Which strain along [010] under uniaxial stress gives CuAu2Sn3 (C2/m) a volume per atom of 22.36 Å³, to within 0.01 Å³? MACE-MPA-0 runs in MACE settle this. The accessible settings are limited to -2, -1, 0, +1 and +2 %.

The search starts at -1 %, which gives 22.31 Å³.

+1 % is chosen next, because the value is too low and stretching a crystal usually gives it more volume. It gives 22.41 Å³.

A linear estimate from the last two runs gives about 0.0 %. The next run uses the nearest setting, 0 %, and gives 22.36 Å³.

That is within the tolerance. The search stops here, after three runs.

In order, the runs were as follows.

```
strain (%)  volume per atom (Å³)
-1                         22.31
1                          22.41
0                          22.36
```